The question is which of 9 gallium-doped crystals that contain nitrogen has a substitution energy of -0.92 eV, within 0.10 eV. The substitution energy is calculated for one candidate at a time with SevenNet-l3i5 in SevenNet.

For each candidate, the table below lists the change in volume per atom from earlier calculations.

| candidate | crystal structure | defect | change in volume (%) |
|---|---|---|---|
| Ge2SiN4 | I-42d | Ga-doped, cell of 28 atoms | 0.900 |
| Al2InN3 | P3m1 | Ga-doped, cell of 36 atoms | 0.558 |
| InN | wurtzite | Ga-doped, cell of 36 atoms | -1.708 |
| SiGe2Sn3N8 | Imm2 | Ga-doped, cell of 28 atoms | -0.211 |
| AlN | wurtzite | Ga-doped, cell of 48 atoms | 0.405 |
| SiGe5N8 | Pm | Ga-doped, cell of 28 atoms | 1.532 |
| V3Al3N8 | R3 | Ga-doped, cell of 28 atoms | 0.837 |
| Si3N4 | P6_3/m | Ga-doped, cell of 28 atoms | 2.444 |
| Sc3Ta3Al2N2 | Amm2 | Ga-doped, cell of 30 atoms | -0.481 |

Earlier results for gallium-doped crystals that contain nitrogen show that those with a larger change in volume per atom mostly have a higher substitution energy. This guides the choice of the next candidate.

The first candidate is Ga-doped AlN, and its substitution energy comes out as 1.95 eV.

Too high, so I pick Ga-doped Sc3Ta3Al2N2, whose change in volume per atom is smaller at -0.481 %. Its result is -0.35 eV.

Since the value is too high, a smaller change in volume per atom is needed. Ga-doped InN has -1.708 % and gives -0.87 eV.

The target is met by Ga-doped InN, with -0.87 eV, after three runs in all.